Finding the thickness of a film with (110) faces at which GaAs (zinc blende) reaches a target band gap

Calculations with r2SCAN in GPAW are used to find the thickness of a film with (110) faces that brings the band gap of GaAs (zinc blende) to 1.34 eV, within 0.04 eV. The crystal structures had been relaxed beforehand with PBE. Calculations can be done at 4.1, 8.2, 12.2 and 16.3 Å and at no other setting.

The first run, at 4.1 Å, gives 1.84 eV. A value that is too high at the outermost setting leaves a single direction open. The search therefore continues with 12.2 Å and obtains 1.27 eV.

With the target between the values at 4.1 Å and 12.2 Å, the setting 8.2 Å is chosen next. It gives 1.37 eV. The result lies close enough to 1.34 eV, so the search stops after three runs.